To find which of 13 crystals that contain tantalum reaches an elastic constant C11 of 479.9 GPa within 10.0 GPa, the elastic constant C11 is calculated for one candidate after another with PET-OMAD-S in UPET 0.3.1.

The table lists the formation energy of every candidate, taken from earlier calculations.

```
candidate   structure  formation energy (eV/atom)
ZrTaNb2N4       P-6m2                       -1.48
TaAgPtRu        F-43m                       -0.10
Ta2Nb3C5         R-3m                       -0.66
Ta3Nb2VN6        P31m                       -1.29
Ta2VMoC2         P3m1                       -0.50
TaAlRu2       Heusler                       -0.71
TiTaC2         P4/mmm                       -0.89
TaMo2B6        P6/mmm                       -0.46
Ta2ZnMo       Heusler                        0.05
Zr2Ta2SiC3        R3m                       -0.76
TaSi4C5           R3m                       -0.11
HfTaAlC         P-3m1                       -0.65
TiTaMo2       Heusler                       -0.11
```

Earlier results for crystals that contain tantalum show that those with a higher formation energy mostly have a lower elastic constant C11. This guides the choice. The first candidate is TiTaMo2, with a calculated elastic constant C11 of 259.8 GPa. This is too low, so the next candidate has a lower formation energy: TiTaC2, with -0.89 eV/atom. It gives 489.2 GPa. This is the crystal sought, and the search ends.